Finding a crystal with a set ionisation energy among films that contain cadmium

Which of 9 films that contain cadmium has an ionisation energy of 3.558 eV, within 0.060 eV? I calculate the ionisation energy one candidate at a time with HSE06 in VASP. I used structures that had already been relaxed with r2SCAN.

For each candidate, the band gap is already known from earlier calculations:

| candidate | crystal structure | film | band gap (eV) |
|---|---|---|---|
| ZnCd2Hg3Te3S3(010) | Cm | 13.0 Å | 1.319 |
| CdHg4S5(100) | Imm2 | 8.3 Å | 1.738 |
| Cd3SeS2(100) | Imm2 | 8.4 Å | 2.547 |
| Cd2TeS(11-20) | R3m | 8.7 Å | 2.248 |
| CdO(001) | rock salt | 9.4 Å | 1.031 |
| ZnCd4Te5(11-20) | R3m | 9.1 Å | 2.230 |
| CdPb4Te5(110) | I4/m | 21.2 Å | 0.999 |
| KCdSb(100) | P4/nmm | 19.2 Å | 0.901 |
| CdHg2Te2Se(11-20) | P3m1 | 9.2 Å | 1.539 |

Earlier results for films that contain cadmium show that those with a larger band gap mostly have a higher ionisation energy. I use this to guide the choice.

1. The search begins with Cd3SeS2(100), with an ionisation energy of 6.513 eV.
2. That is too high, so I turn to a crystal with a smaller band gap: CdPb4Te5(110), at 0.999 eV. It gives 4.848 eV.
3. Above the target, so the next candidate should have a smaller band gap. KCdSb(100), at 0.901 eV, gives 3.560 eV.

That puts it within the tolerance of the target, so this is the crystal sought, found after three runs.